**Adjusting share of Cd replaced by Zn to reach a chosen volume per atom in Cd3Se2S (R3)**

The volume per atom of Cd3Se2S (R3) should come to 26.7 Å³ (tolerance 0.3 Å³). The share of Cd replaced by Zn is varied, and each setting is calculated with r2SCAN in VASP. We can set up runs at 0, 16.7, 66.7, 83.3 and 100 % and at no other setting.

Run 1, at 0 %, yields 27.7 Å³. With the first run at the end of the range and the result too high, the search can only go one way. 16.7 % comes next and gives 26.6 Å³.

This meets the target of 26.7 Å³. Search ends. Exactly 26.7 Å³ lies at about 15.2 % by interpolation between runs.